We sought, among 16 crystals that contain zinc, one with a minimum direct gap of 3.04 eV, within 0.09 eV. The minimum direct gap was calculated for one candidate at a time, using r2SCAN in the unnamed code.

Earlier calculations provide the mean nearest-neighbour distance for every candidate, as given below.

| candidate | mean nearest-neighbour distance (Å) |
|---|---|
| ZnCu2SiS4 (Pmn2_1) | 2.199 |
| HfZn4SiO8 (I-4) | 1.829 |
| Mg5ZnS6 (P4/mmm) | 2.568 |
| MgZnSe2 (R-3m) | 2.684 |
| ZnCu2O4 (I4_1/amd) | 1.846 |
| MgZn4SeS4 (R3m) | 2.355 |
| InGaZnO4 (R3m) | 1.981 |
| MgZnGe4O10 (Amm2) | 1.857 |
| Zn2AlAgSe4 (I-42m) | 2.443 |
| Mg3Zn2O5 (C2/m) | 2.103 |
| ZnO (rock salt) | 2.134 |
| Zn2TeSe (P-4m2) | 2.523 |
| NaScZn4As4 (P2/m) | 2.548 |
| ZnCd2Se2S (I-4m2) | 2.510 |
| ZnCdTeSe (Pmm2) | 2.582 |
| ZnBeTeSe (P3m1) | 2.346 |

In earlier results for crystals that contain zinc, those with a larger mean nearest-neighbour distance were mostly found to have a smaller minimum direct gap, and the candidates were selected accordingly.

Starting with ZnCu2O4, we obtain a minimum direct gap of 0.83 eV.

The result falls short of the target. Moving to a smaller mean nearest-neighbour distance, we calculated HfZn4SiO8 (1.829 Å) and obtained 3.12 eV.

This crystal is therefore the one sought, and the search ended after two runs.